Which of 12 crystals of space group Pmmm has a volume per atom of 17.0 Å³, within 0.9 Å³? We calculate the volume per atom for one candidate at a time, with PBE in VASP 6.6.1. Each candidate comes with a known mean atomic mass, listed below.

```
candidate    mean atomic mass (u)
Ta2CuAu                       156
Al7Co4Rh                       44
Rb3NaH4                        35
Ni5Pt                          81
ZrAlB4                         27
Cs2Pb2I3Br3                   130
Cu3TeC                         66
Zr2SiGeTe8                    109
Zr2NbVSi4                      55
Ir2WMoO8                       66
ScNbB4                         30
MnNi3                          58
```

The choice follows a trend from earlier results for crystals of space group Pmmm: a higher mean atomic mass mostly comes with a larger volume per atom. Al7Co4Rh goes first. It gives 14.9 Å³. We need a higher value, so we move to a higher mean atomic mass. Zr2NbVSi4 has 55 u and gives 16.3 Å³. This crystal fits the target of 17.0 Å³. We end the search here.